Which of the crystals that contain tantalum has the wanted formation energy

Using WC in SIESTA, I went through 10 crystals that contain tantalum one at a time to find one with a formation energy of -2.37 eV/atom, allowing 0.10 eV/atom. Values of mean nearest-neighbour distance for all candidates were available from earlier calculations, as follows:

```
candidate	mean nearest-neighbour distance (Å)
TaNb3Ge4Sb2As2 (I4mm)	2.71
Ta2Al3Co (R-3m)	2.59
TaNb3O8 (C222)	1.99
Ta2Cd2O7 (Fd-3m)	2.04
Ba2TaBiO6 (C2/m)	2.17
TaWN2 (P-3m1)	2.20
YTaPb2O6 (P4/mmm)	2.18
TaNbGeSe (P1)	2.62
Sr2TaFeO6 (P4/mmm)	2.10
Ta3VO10 (Pm)	1.87
```

I relied on a trend seen in earlier results for crystals that contain tantalum: a larger mean nearest-neighbour distance mostly came with a higher formation energy.

I started with TaNb3O8, which gave -2.78 eV/atom.

The result fell short, so the next pick was Sr2TaFeO6, which has a larger mean nearest-neighbour distance (2.10 Å). That gave -2.90 eV/atom.

The step to Sr2TaFeO6 led away from the target, against expectation, so the mean nearest-neighbour distance did not tell the whole story. The search continued. Since the value was too low, I went for TaWN2, with a larger mean nearest-neighbour distance of 2.20 Å. It came out at -0.97 eV/atom.

Joining the last two results with a straight line gave about 2.13 Å for the mean nearest-neighbour distance needed. I picked Ba2TaBiO6 (2.17 Å), the nearest one left, and got -2.71 eV/atom.

Since the value was too low, I went for YTaPb2O6, with a larger mean nearest-neighbour distance of 2.18 Å. It came out at -2.42 eV/atom.

That was within the tolerance of the target, so this crystal was the one I was looking for.